Goal: the strain along [111] under uniaxial stress where Mg2CdAg (Heusler)'s transverse strain comes to 0.18 %, within 0.03 %. Calculations are done with PBEsol in GPAW. We can run the calculation at -2, -1, +1 and +2 % only.

Start at +1 %. The result is −0.18 %. The value so far is too low. We know that a crystal that is stretched in one direction usually shrinks across it. So the next setting is −2 %. It gives 0.36 %.

A linear estimate from the last two runs gives about −1.0 %. The closest setting we can use is −1 %. The result is 0.19 %. The result is close enough to 0.18 %. The search ends after three runs.